One candidate at a time, the minimum direct gap of 8 crystals of space group Pm is calculated with LDA in GPAW until one lies within 0.1 eV of 0.9 eV. Before these calculations, all structures were relaxed with rev-vdW-DF2.

The table below lists the mean atomic mass, already known, for each candidate.

| candidate | mean atomic mass (u) |
|---|---|
| Ge8Te2Se5S | 78.9 |
| ZnSnO2 | 54.0 |
| ZrPtSe2S2 | 84.7 |
| W2Mo2Te5S3 | 107.8 |
| Pb4TeSe2S | 143.3 |
| W3MoTe2Se6 | 114.7 |
| Mg2CdSnO4 | 43.0 |
| WSiBi2O8 | 63.2 |

Guiding the choice is a trend seen in earlier results for crystals of space group Pm, where a higher mean atomic mass mostly goes with a smaller minimum direct gap. Starting with Ge8Te2Se5S, the calculation gives 0.6 eV. With the result too low, ZnSnO2 is chosen for its lower mean atomic mass of 54.0 u. It yields 0.6 eV. This is too low, so a crystal with a lower mean atomic mass is next: Mg2CdSnO4, with 43.0 u. It gives 1.0 eV. That value lies close enough to 0.9 eV, and this crystal ends the search after three runs.